This search determined the strain along [0001] under uniaxial stress at which the band gap of RbBe2BO3F2 (R32) equalled 5.92 eV within 0.01 eV, using LDA in VASP. Before these calculations, all structures had been relaxed using PBEsol. At no setting other than -3, -2, -1 and 0 % was a run possible.

The run at 0 % came first and gave 5.80 eV. The value from the first run was too low, and that run had already used a setting at the limit of the range. This left settings on one side only. The run with -1 % gave 5.86 eV. A linear estimate from the last two runs gave about -2.0 %, and the calculation was therefore made at -2 %, the nearest setting, yielding 5.92 eV. This met the tolerance, and the search stopped after three runs.

The runs described above are listed below in the order in which they were made.

```
strain (%)  band gap (eV)
0                    5.80
-1                   5.86
-2                   5.92
```